# Biaxial strain in the (0001) plane as a means to set the basal-plane lattice thermal conductivity at 300 K of Al2O3 (R-3c)

For Al2O3 (R-3c), the basal-plane lattice thermal conductivity at 300 K is to reach 23 W/(m K), within 1 W/(m K). The biaxial strain in the (0001) plane needed for this is found with PBEsol calculations in Quantum ESPRESSO 7.5. Values can be obtained at 0, +0.8, +1.6 and +2.4 %, but not in between.

The first setting is 0 %. It gives 33 W/(m K). Too high a result at the end of the range leaves only one direction open. The first run gave such a result. The next run therefore uses +1.6 %. It yields 26 W/(m K).

A linear estimate from the last two runs puts the target near +2.29 %. The closest available setting is +2.4 %, which gives 23 W/(m K). This is within the tolerance. The search ends here.